# Finding the biaxial strain in the (100) plane that gives Fe2PbAs2H2O10 (C2/m) a set maximum atomic spin moment

We look for the biaxial strain in the (100) plane that brings the maximum atomic spin moment of Fe2PbAs2H2O10 (C2/m) to 3.761 μB, to within 0.005 μB, with PBE calculations run in VASP. Calculations are limited to the settings -3, -2, -1 and 0 %.

At 0 %, the first result is 3.859 μB. Since the first run, at an extreme setting, came out too high, the search can only move in one direction. −2 % is next and yields 3.772 μB. The step was in the right direction but fell short. Continuing to −3 % gives 3.747 μB. Between the neighbouring settings −3 % and −2 % the result passes 3.761 μB, yet both miss the tolerance. The nearer is −2 % at 3.772 μB, and interpolating between them gives roughly −2.4 %.